Step by step: choosing the biaxial strain in the (001) plane for a wanted band gap in Mg2SO (P4/mmm)

Suppose we need the band gap of Mg2SO (P4/mmm) to be 2.985 eV, to within 0.006 eV. At which biaxial strain in the (001) plane does that happen? Calculations with PBE in Quantum ESPRESSO can tell us. You cannot pick any value you like here. Runs are possible at -1, -0.5, 0, +0.5 and +1 %, and at no other settings.

At 0 %, the first run comes out at 3.050 eV.

Too high so far. One run is not enough to tell the direction, so the next calculation is at -1 %, giving 3.112 eV.

From the last two runs, a linear estimate puts the target at roughly +1.05 %. We take +1 %, the nearest available setting, and obtain 2.985 eV.

Since this lies within the tolerance, no further runs are needed.